## Screening crystals of space group Imm2 for a target formation energy

Among 12 crystals of space group Imm2, we look for a formation energy of -1.16 eV/atom. Anything within 0.08 eV/atom will do. The formation energy comes from PBE calculations in VASP, done for one candidate after another.

Before we start, here is the mean nearest-neighbour distance of each candidate, taken from earlier calculations.

```
candidate    mean nearest-neighbour distance (Å)
VMo3Si4Ge4                                  2.62
Ta3AsP2                                     2.54
Al2In3As4P                                  2.52
CdSn4Se4S                                   2.77
CoNi2SiGe5                                  2.42
Zn2CdHg2Te5                                 2.75
TiRuGe2O8                                   1.92
Ta3Nb5N8                                    2.21
ScTa2AlO8                                   1.97
NbCrO4                                      1.88
Sc2GeSe2S2                                  2.58
AlGa4N5                                     1.94
```

For crystals of space group Imm2, past results show a trend. When the mean nearest-neighbour distance is larger, the formation energy is mostly higher as well. We let this guide the search.

We begin with CdSn4Se4S. Its calculated formation energy is -0.44 eV/atom.

Since the value exceeds the target, the next candidate should have a smaller mean nearest-neighbour distance. This is Al2In3As4P, at 2.52 Å, which yields -0.33 eV/atom.

Against expectation, Al2In3As4P moved us away from the target. The mean nearest-neighbour distance does not settle everything. We continue the search. Since the value exceeds the target, the next candidate should have a smaller mean nearest-neighbour distance. This is Ta3Nb5N8, at 2.21 Å, which yields -1.12 eV/atom.

This crystal meets the target, -1.16 eV/atom, and we stop after three runs.